A worked example: setting the minimum direct gap of SrSnO3 (cubic perovskite) through the biaxial strain in the (111) plane

This section shows how the biaxial strain in the (111) plane needed for a minimum direct gap of 2.319 eV in SrSnO3 (cubic perovskite) can be found by calculation. We accept a deviation of 0.040 eV and use PBEsol in VASP. The available settings are limited to -1.5, 0, +1.5 and +3 %, and the answer must be sought among these.

Our starting point is +3 %, which gives 1.444 eV. With the first run at an end of the range and its result too low, the remaining candidates lie on one side. +1.5 % is run next and gives 1.805 eV. Assuming a straight line through the two most recent points, we expect the target at about −0.6 %. The run at 0 %, the nearest available setting, gives 2.156 eV. Since the last step brought us closer without reaching the target, we continue in the same direction to −1.5 %. The result is 2.325 eV. This lies within the tolerance, and we stop the search at this point.